### Finding a target minimum direct gap among crystals that contain aluminium

The task: find, among 12 crystals that contain aluminium, one with a minimum direct gap of 1.6 eV, to within 0.1 eV. Each candidate is calculated separately with PBE in VASP. From earlier calculations, the volume per atom of each candidate is known:

```
candidate    structure  volume per atom (Å³)
YAlO3             P3m1                  12.6
AlIn3AsP3          R3m                  25.6
AlH2F           P4/mmm                  10.6
Al3Ga2InP6        P31m                  21.7
LuTa2AlSe8          Cm                  26.8
Al3GaIn4S12         R3                  20.1
ScAl2BAs4         P3m1                  22.3
Y2AlInN4            Cm                  13.2
Sc2AlInN4         Cmmm                  11.2
NaNbAl2O6         P4mm                  12.8
AlGaSbP             Cm                  25.1
AlF3              Cmcm                  12.9
```

For crystals that contain aluminium, a larger volume per atom mostly means a smaller minimum direct gap. We use this to choose the next candidate.

The first candidate is AlF3. Its minimum direct gap comes out at 7.5 eV. Above the target. Next candidate: LuTa2AlSe8, with a larger volume per atom of 26.8 Å³. Result: 0.5 eV. A straight line through the last two results reaches the target at a volume per atom near 24.6 Å³. The closest candidate still left is AlGaSbP (25.1 Å³), which gives 0.5 eV. The result is below the target. Next: a crystal with a smaller volume per atom, namely Al3Ga2InP6 (21.7 Å³). Result: 1.6 eV. This is the crystal we wanted. It took four runs.